The aim is to find the shear strain between [11-20] and [0001] at which MoS2 (P6_3/mmc) has a minimum optical phonon frequency of 32 cm⁻¹, to within 1 cm⁻¹. Calculations use LDA in CP2K. The available runs cover 0, +1.8, +3.6 and +5.4 % and no other settings.

The search begins at +1.8 %, which gives 36 cm⁻¹. Too high, but a single run does not tell us the direction. At 0 % the result is 37 cm⁻¹. Since the last step moved away from the target, we try +5.4 % on the other side. The result is 29 cm⁻¹. The straight line through the last two results meets the target at roughly +3.4 %. Running at the nearest setting, +3.6 %, gives 33 cm⁻¹. That meets the target of 32 cm⁻¹ within the tolerance. The search ends after four runs.